**Search over share of W replaced by Mo for a chosen volume per atom of WO3 (ReO3 type)**

This search sought the share of W replaced by Mo giving WO3 (ReO3 type) a volume per atom of 13.68 Å³, within 0.01 Å³. All runs used PET-OMAD-S with UPET. Runs were possible only at 0, 33.3, 66.7 and 100 %.

A first calculation at 33.3 % returned 13.73 Å³. Too high, but one point did not fix the direction. A second run at 0 % gave 13.78 Å³. A linear estimate from the last two runs put the target near 67 %. The run at 66.7 %, the closest setting available, gave 13.68 Å³. The tolerance was met at this point, and the search for 13.68 Å³ was complete.